**Biaxial strain in the (001) plane and the density of ZnSn7O8 (Pmm2)**

We seek the biaxial strain in the (001) plane at which ZnSn7O8 (Pmm2) has a density of 6.24 g/cm³, within 0.01 g/cm³. The answer comes from r2SCAN+D3(BJ) calculations in VASP 6.6.1. The calculations can be done at -1.5, -1, -0.5 and 0 % only.

First, a run at 0 %. It gives 6.19 g/cm³.
The current result is too low. Because stretching a crystal usually lowers its density, the search turned to −0.5 %, which gave 6.24 g/cm³.
The value falls within the tolerance. The search took two runs in all.